Screening crystals that contain silicon by c-axis Drude plasma energy

We calculate the c-axis Drude plasma energy of 9 crystals that contain silicon one after the other with PBEsol in the unnamed plane-wave code, until a value lies within 0.10 eV of 2.90 eV. Earlier calculations give the volume per atom of each candidate, listed below.

| candidate | structure | volume per atom (Å³) |
|---|---|---|
| Ti3MoSi2 | P-3m1 | 14.474 |
| NbSiC2 | R3m | 12.144 |
| NbNi2Si2 | I4/mmm | 12.664 |
| HfNi2Si2 | I4/mmm | 13.238 |
| VSiC2 | R3m | 10.807 |
| ZrNi2Si2 | I4/mmm | 13.410 |
| MoSiC2 | R3m | 11.467 |
| WSiC2 | R3m | 11.513 |
| TaNi2Si2 | I4/mmm | 12.587 |

Among crystals that contain silicon, a larger volume per atom has mostly gone with a higher c-axis Drude plasma energy in earlier results, and the search uses this as a guide.

First, NbSiC2 is calculated. Its c-axis Drude plasma energy is 3.82 eV. That is too high, so a crystal with a smaller volume per atom comes next: MoSiC2, with a volume per atom of 11.467 Å³. It gives 2.37 eV. Linear estimate from the last two results: a volume per atom of about 11.714 Å³. Nearest remaining candidate: WSiC2 (11.513 Å³). Result: 2.95 eV. This value matches the target of 2.90 eV within the tolerance, so the search ends with this crystal.